### Selection of a crystal with a prescribed ionisation energy from sheets that contain bismuth

The aim is to identify, among 13 sheets that contain bismuth, a crystal whose ionisation energy is 5.140 eV to within 0.050 eV. Candidates are calculated one after another with LDA using GPAW 26.7.0.

Earlier calculations give the following values of mean nearest-neighbour distance for the candidates.

<table>
<tr><th>candidate</th><th>form</th><th>mean nearest-neighbour distance (Å)</th></tr>
<tr><td>SnBiSbTe4</td><td>single layer</td><td>3.028</td></tr>
<tr><td>Bi2Te3</td><td>2 layers</td><td>3.062</td></tr>
<tr><td>SnBi2Te4</td><td>single layer</td><td>3.050</td></tr>
<tr><td>Bi2TeSe2</td><td>2 layers</td><td>2.911</td></tr>
<tr><td>BiSb3S6</td><td>single layer</td><td>2.640</td></tr>
<tr><td>GeBi2Te2S2</td><td>single layer</td><td>2.796</td></tr>
<tr><td>Bi3SbSe6</td><td>single layer</td><td>2.822</td></tr>
<tr><td>BiSBr</td><td>single layer</td><td>2.802</td></tr>
<tr><td>Bi2Te2Se</td><td>parallel, Te over Bi</td><td>3.014</td></tr>
<tr><td>Bi3SbTe6</td><td>single layer</td><td>3.014</td></tr>
<tr><td>Bi2S3</td><td>single layer</td><td>2.745</td></tr>
<tr><td>BiSb3Te6</td><td>single layer</td><td>2.980</td></tr>
<tr><td>BiSb3Se6</td><td>single layer</td><td>2.782</td></tr>
</table>

Among sheets that contain bismuth, a larger mean nearest-neighbour distance has mostly gone with a lower ionisation energy in earlier results, and the search uses this as a guide.

For BiSb3Te6, the first crystal calculated, the ionisation energy is 5.203 eV. To bring the result down, a crystal with a larger mean nearest-neighbour distance is chosen, namely Bi2Te2Se at 3.014 Å, and it yields 5.303 eV. Contrary to the tendency assumed, Bi2Te2Se gives a result further from the target. Other factors besides the mean nearest-neighbour distance evidently play a part. As the result exceeds the target, the next candidate should have a larger mean nearest-neighbour distance. Bi2Te3, with 3.062 Å, yields 5.169 eV. The search therefore ends with this crystal, having required three runs in total.